The goal is a volume per atom of 18.4 Å³ for Mg2Si (antifluorite), give or take 0.2 Å³. The question is what share of Mg replaced by Zn gets there. We use PBEsol calculations in the unnamed code to find out. Runs were possible at a fixed set of settings only. These were 0, 25, 50, 87.5 and 100 %.

The first run is at 25 %. It gives 19.9 Å³.
The result is above the target. We need a second point to learn the direction. At 87.5 %, we get 16.9 Å³.
A linear estimate from the last two results points to about 56 %. We run the closest setting, 50 %, and get 18.4 Å³.
The value is within the tolerance. No further runs are needed.